Objective: find the strain along [100] under uniaxial stress at which the transverse strain of TaNb3Se8 (P2/m) reaches 0.25 %, within 0.02 %. Method: MACE-MPA-0 calculations in MACE. Runs are available only at the following settings: -1.5, -0.75, +0.75 and +1.5 %.

The search starts at +0.75 %, which gives −0.08 %. Status: too low. Because a crystal that is stretched in one direction usually shrinks across it, the search moves to −1.5 %, which yields 0.26 %.

This is within tolerance of the target, and the search ends. Interpolating between the runs places the exact value of 0.25 % near −1.434 %.